Which biaxial strain in the (111) plane gives NbC (rock salt) a volume per atom of 10.967 Å³, within 0.020 Å³? Runs with PBEsol in SIESTA settle the question. Calculations are available only at the following settings: -0.8, 0, +0.8 and +1.6 %.

The search begins at 0 %, with a result of 11.073 Å³.
It is known that stretching a crystal usually gives it more volume. As the value is too high, the search moves to -0.8 % and obtains 10.959 Å³.
That meets the target: at -0.8 % the value is 10.959 Å³, after two runs.